# Finding a crystal of the right effective hole mass among crystals of space group Pmm2

Which of the 12 crystals of space group Pmm2 has an effective hole mass of 0.25 mₑ, within 0.04 mₑ? We calculate the effective hole mass of one candidate after another with PBEsol in the unnamed code.

From earlier calculations, the minimum direct gap of each candidate is already known, and the values are listed below.

```
candidate     minimum direct gap (eV)
Zr2ZnPbS6                         1.7
TaAlPb2O6                         1.5
SrCaAsI                           1.0
MgCdSeS                           1.6
Al6Sb3AsP2                        0.8
ZrTiSnPbO6                        2.1
AlGa3As3P                         1.0
SrCaPI                            1.1
Ca2ZnCdO4                         2.5
ZnCdSeS                           0.9
Sr2TaBiO6                         2.1
Cs2Pb2Br3Cl3                      1.7
```

Among crystals of space group Pmm2, a larger minimum direct gap has mostly gone together with a larger effective hole mass in earlier results. This trend, which we apply only within crystals of space group Pmm2, guides our choice. The search starts with TaAlPb2O6, for which the result is 0.46 mₑ. Since the result is above the target, we turn to a crystal with a smaller minimum direct gap, namely SrCaAsI (1.0 eV). It gives 0.85 mₑ. The result for SrCaAsI moved away from the target, against the rule of thumb, so the minimum direct gap is not all that counts. The search continues nonetheless. Since the result is above the target, we turn to a crystal with a smaller minimum direct gap, namely Al6Sb3AsP2 (0.8 eV). It gives 0.24 mₑ. This is the crystal we were looking for, so the search ends here after three runs.